# The pressure at which SrTiSi2 (Pmc2_1) reaches a target lattice parameter c

We want to find the pressure at which the lattice parameter c of SrTiSi2 (Pmc2_1) reaches 7.0736 Å, within 0.0080 Å. To answer this, we run calculations with PET-OMAD-S in UPET. For this question, the available settings are 0, 2, 4 and 8 GPa, and we cannot compute any values in between.

We start at 0 GPa and obtain 7.1502 Å. So far the result is too high. We know that pressure usually shortens the lattice parameters. This points to 4 GPa, which yields 7.0130 Å. The last two runs suggest, by a straight line, that the target lies at about 2.2 GPa. We therefore run at 2 GPa, the closest available choice, and get 7.0723 Å. This meets the target of 7.0736 Å within the tolerance, and the search finishes after three runs.